We want the biaxial strain in the (0001) plane that brings the minimum direct gap of MgZnSn2O6 (R3) to 1.921 eV, with a tolerance of 0.020 eV. To find it, we run calculations with PBE in GPAW at several settings. A relaxation with PBEsol provided the crystal structures for these calculations. Only the settings -2.4, -1.2, 0, +1.2 and +2.4 % are open to us, so we work with these.

The first run, at 0 %, gives 2.150 eV. That is too high. From one run we cannot tell which way to go, so we try +1.2 % next. It gives 2.046 eV.

Drawing a straight line through the last two points, we expect the target near +2.6 %. We run the closest setting, +2.4 %, and get 1.919 eV. The result falls within the tolerance, so the search is finished after three runs.